Question: at which biaxial strain in the (001) plane does the strain normal to the plane of AlInAsP (Pmm2) reach -3.18 %, within 0.30 %? Calculations with PET-OMat-S in UPET answer it. Runs are available only at -3, -1.5, +1.5 and +3 %.

Run 1 at -3 % gives 3.04 %. The value is too high, and a crystal that is stretched in a plane usually gets thinner across it. So +1.5 % comes next. It gives -1.56 %.

A straight line through the last two runs reaches the target at about +3.1 %. The nearest setting available is +3 %. It gives -3.15 %. That is close enough to -3.18 %. Search done after three runs.